### Finding the biaxial strain in the (110) plane that gives MnPt (P4/mmm) a target density

Target: a density of 14.30 g/cm³ ± 0.01 g/cm³ for MnPt (P4/mmm). The setting varied is biaxial strain in the (110) plane, and each run is a PBEsol calculation in VASP 6.6.1. The available settings are limited to -1, -0.5, 0, +0.5 and +1 %.

At 0 %, the starting point, the result is 14.43 g/cm³. The value so far is too high. Since stretching a crystal usually lowers its density, the next run used +1 %, which gave 14.30 g/cm³. The result falls within the tolerance, which completes the search.